Calculations with PBE in VASP 6.6.1 are used to find at which biaxial strain in the (11-20) plane the mean nearest-neighbour distance of Zr5HfN6 (P-6m2) comes to 2.2347 Å, within 0.0030 Å. Runs could be performed at -2.4, -1.2, 0, +1.2 and +2.4 % and at no other settings.

The first run, at 0 %, gives 2.2903 Å. Here the value was too high, and stretching a crystal usually moves its atoms apart. The next setting chosen on that basis was -2.4 %, giving 2.2363 Å. That result is within the tolerance, and no further runs were needed.